Calculations with PET-OMAD-S in UPET are made, one candidate after another, to find which of 11 crystals of space group R-3m reaches an elastic constant C13 of 32 GPa within 3 GPa.

Listed below is the volume per atom of each candidate, as found in earlier calculations.

\begin{tabular}{lr}
\hline
candidate & volume per atom (Å³) \\
\hline
ZrTi6N7 & 9.629 \\
Hf5Al2C3 & 15.529 \\
Ca4Ag2PbBi & 26.556 \\
Al4SiC2 & 14.048 \\
SnPbTe2 & 32.202 \\
Y6ScGaN8 & 13.259 \\
As & 20.716 \\
NaBiS2 & 23.488 \\
NaInSe2 & 23.831 \\
Ba2CuIO2 & 27.061 \\
Ca2AsI & 29.785 \\
\hline
\end{tabular}

Among crystals of space group R-3m, a larger volume per atom has generally gone together with a lower elastic constant C13 in earlier results, and the search makes use of this.

1. Starting with Ba2CuIO2, one obtains an elastic constant C13 of 26 GPa.
2. The value lies below the target. The search therefore turns to Ca4Ag2PbBi, whose volume per atom of 26.556 Å³ is smaller, and obtains 23 GPa.
3. This runs counter to the guiding tendency: Ca4Ag2PbBi is further from the target than before. The volume per atom accounts for the result only in part, and the search continues. As the result falls short of the target, the next candidate should have a smaller volume per atom. NaInSe2, with 23.831 Å³, gives 24 GPa.
4. Since the value is too low, NaBiS2 is calculated next, its volume per atom (23.488 Å³) being smaller. The result is 25 GPa.
5. Being too low, this result points to a crystal with a smaller volume per atom. The choice falls on As (20.716 Å³), which yields 30 GPa.

This crystal therefore meets the requirement, and the search ends.